The biaxial strain in its plane at which the mean nearest-neighbour distance of GeBi2Te2S2 (single layer) equals 2.8490 Å within 0.0006 Å is sought. Calculations are carried out with PBEsol in Quantum ESPRESSO 7.5. Calculations can be performed only at 0, +0.5, +1 and +1.5 %.

The search is started at +1 %, where 2.8572 Å is found. The value obtained so far is too high. Since stretching a crystal usually moves its atoms apart, the next run is made with +0.5 %, which gives 2.8531 Å. A straight line through the last two runs reaches the target at about 0.00 %. The nearest available setting, 0 %, is used next and gives 2.8488 Å. This result is accepted as within the tolerance, and the search is concluded.